The target is a band gap of 2.706 eV for Li2TeO3 (Cc), to within 0.007 eV. The setting varied is biaxial strain in the (100) plane, and each run uses LDA in VASP. Runs exist for -1, -0.5, 0, +0.5 and +1 % only.

The search begins at 0 %, with a result of 2.619 eV.
Since one run cannot show the direction, a second is made at +1 % after this low value. It returns 2.576 eV.
The direction was wrong. At -1 %, on the other side, the result is 2.709 eV.
The run at -1 % gives 2.709 eV, which meets the target. In total three runs were needed.